Searching among crystals of three elements for a given maximum instantaneous d-shell moment

The goal is a maximum instantaneous d-shell moment of 1.56 μB, to within 0.01 μB, among 11 crystals of three elements. Candidates are calculated one after another with PBEsol+DMFT in w2dynamics 1.1.5 on the bands of Quantum ESPRESSO 7.5. All crystal structures had been relaxed with r2SCAN before these calculations. The DMFT results are for the paramagnetic state at 600 K. Table: maximum lasting d-shell moment of each candidate, from earlier calculations.

| candidate | structure | max. lasting moment of a d shell (μB) |
|---|---|---|
| TaVAl6 | P4/mmm | 0.1 |
| V3MoSi2 | Fmm2 | 0.3 |
| Ti2GeC | P6_3/mmc | 0.0 |
| La2MoO2 | I4/mmm | 4.5 |
| BaZn2Ni | R3m | 0.0 |
| TaMoC2 | Pmm2 | 0.1 |
| Nb2VC3 | P-3m1 | 0.2 |
| Zr2Nb4C3 | P-3m1 | 0.1 |
| NiCu3O4 | Fmmm | 1.8 |
| TiGa5Cu2 | I4/mmm | 0.1 |
| TiAlCo2 | P4/mmm | 0.3 |

The maximum lasting d-shell moment serves as a guide here, since earlier results for crystals of three elements show that a larger maximum lasting d-shell moment mostly comes with a larger maximum instantaneous d-shell moment. The calculation for Nb2VC3, the first candidate, yields 1.76 μB. Too high, so next comes a crystal with a smaller maximum lasting d-shell moment: Ti2GeC, at 0.0 μB. It gives 1.56 μB. This crystal is the one sought, and the search ends here.